At which biaxial strain in the (001) plane does Ru3WO8 (P2/m) reach a mean nearest-neighbour distance of 1.9454 Å, within 0.0005 Å? PBEsol calculations in SIESTA answer this. The available settings are 0, +1.5, +3 and +4.5 %, and no others.

The run at 0 % comes out at 1.9344 Å.
Stretching a crystal usually moves its atoms apart. With the value too low, the search moves to +1.5 %, which gives 1.9376 Å.
A linear estimate puts the target at about +5.2 %, so +4.5 % is next and gives 1.9452 Å.
This is within the tolerance of the target, so the search ends.